We looked for a crystal among 13 crystals of space group P-1 whose minimum direct gap is 1.99 eV, with a tolerance of 0.10 eV. Each candidate was calculated in turn with PBEsol in VASP.

From earlier calculations we already know the volume per atom for every candidate. These values are shown here:

| candidate | volume per atom (Å³) |
|---|---|
| ScV2GaO8 | 10.12 |
| TiGeSn2O8 | 11.03 |
| La3SiI5 | 39.58 |
| Na4TeO5 | 12.35 |
| Na5H7Se4O18 | 11.90 |
| Al2SiO5 | 9.25 |
| KLi4NbO5 | 10.80 |
| RbIn2AgBr8 | 30.79 |
| Li4TeO5 | 9.16 |
| K4TeO5 | 16.68 |
| HfSi2GeO8 | 9.28 |
| Na2SnSe3 | 26.37 |
| PdPtAs4 | 19.45 |

Earlier results for crystals of space group P-1 show that those with a larger volume per atom mostly have a smaller minimum direct gap. We used this to guide which candidate to try.

The first candidate is Al2SiO5, and its minimum direct gap comes out as 5.65 eV. The value is above the target, so we picked RbIn2AgBr8, which has a larger volume per atom (30.79 Å³). Its result is 0.75 eV. Drawing a straight line through the two latest results, we expect the target near a volume per atom of 25.34 Å³. The closest remaining candidate is Na2SnSe3 at 26.37 Å³, which gives 1.09 eV. A straight line through the last two results puts the target at a volume per atom of about 14.67 Å³. Of the candidates left, K4TeO5 comes nearest (16.68 Å³), and it gives 1.98 eV. Since this is within the tolerance of the target, we can stop here.